**Crystals that contain silicon screened by band gap**

With optB88-vdW in SIESTA, 13 crystals that contain silicon are calculated one at a time until a band gap within 0.20 eV of 5.66 eV is found. Structural relaxation preceded these calculations and was done with PBE. The mean atomic mass of each candidate is already known and is listed below.

```
candidate           mean atomic mass (u)
Zr2SiGeO8 (Cmmm)                      34
Ni3IrSi2Ge2 (I4mm)                    71
Co8SiGe3 (P-6m2)                      60
SiO2 (P3_121)                         20
Si11Ge (Cm)                           32
Ni4SiGe3 (Pm)                         60
SiGeO4 (C2)                           27
MgSiN2 (Pna2_1)                       20
CoIr3Si4 (Pm)                         93
SiGeO4 (C222_1)                       27
ZrSi (Pnma)                           60
Si5PbC6 (P3m1)                        35
SiGeTeS3 (P2)                         54
```

Earlier work on crystals that contain silicon shows that a higher mean atomic mass is mostly found together with a smaller band gap, and this is used to direct the search.

1. The first candidate is SiGeTeS3, and its band gap comes out at 1.70 eV.
2. This is too low, so a crystal with a lower mean atomic mass is taken next: SiO2, with 20 u. It gives 5.65 eV.

This crystal meets the target of 5.66 eV, which concludes the search after two runs.